For KLaTi2O6 (P4/mmm), the biaxial strain in the (100) plane is varied until the density equals 5.56 g/cm³ within 0.02 g/cm³. Each run is an LDA calculation in VASP. Only the settings -3, -1.5, 0, +1.5 and +3 % can be run.

The first run, at 0 %, gives 5.34 g/cm³. Value so far: too low. Known behaviour: stretching a crystal usually lowers its density. Next setting: −1.5 %, result 5.45 g/cm³.

Drawing a straight line through the last two points puts the target near −3.0 %. The run at −3 %, the closest available setting, gives 5.56 g/cm³. The result meets the target of 5.56 g/cm³ within tolerance. The search ends after three runs.